Among 8 crystals that contain indium, we look for one with a transverse speed of sound of 4.6 km/s, to within 0.1 km/s. Candidates are calculated one after another with LDA in CP2K.

The volume per atom of every candidate is already known from earlier calculations. The table lists these values.

| candidate | volume per atom (Å³) |
|---|---|
| ScInCu2O4 (C2/m) | 12.87 |
| ScGa2InO6 (P-3m1) | 11.06 |
| GaIn2As3 (P3m1) | 25.83 |
| GaInSb2 (P-4m2) | 30.72 |
| AlGaIn2Bi2As2 (Pmm2) | 28.96 |
| YSc2InN4 (I4/mmm) | 12.11 |
| InCuSeS (Cc) | 21.89 |
| In2Te5 (I4/m) | 32.84 |

Earlier results hold a useful trend for crystals that contain indium. Their transverse speeds of sound mostly fall as their volumes per atom rise, so a larger volume per atom points to a lower transverse speed of sound, and this guides the choice. First comes GaIn2As3, whose transverse speed of sound is 2.4 km/s. This is too low, so the next candidate has a smaller volume per atom: YSc2InN4, at 12.11 Å³. It gives 4.6 km/s. Its value matches the target of 4.6 km/s within the tolerance, so this is the crystal we were looking for.